Search among 8 crystals that contain mercury for a density of 5.533 g/cm³, within 0.080 g/cm³. Each density is calculated separately, with r2SCAN+rVV10 in VASP. Candidates and their known mean atomic mass:

```
candidate           mean atomic mass (u)
HgCdTe2 (P4/mmm)                   142.1
CdHgTeS (P3m1)                     118.2
HgSe (wurtzite)                    139.8
CdHg3S4 (Pm-3m)                    105.3
HgAsSe2 (R-3m)                     108.4
MgHgS2 (R3m)                        72.3
HgPd3 (Cu3Au type)                 130.0
HgSe (Pnma)                        139.8
```

Earlier data on crystals that contain mercury help here. Those with a higher mean atomic mass tend to have a higher density. So the mean atomic mass points to the next candidate.

First candidate: CdHg3S4, giving 8.455 g/cm³.

The result is above the target. So the next pick is MgHgS2, with a lower mean atomic mass of 72.3 u. It gives 5.534 g/cm³.

This crystal matches the target 5.533 g/cm³. The search stops after two runs.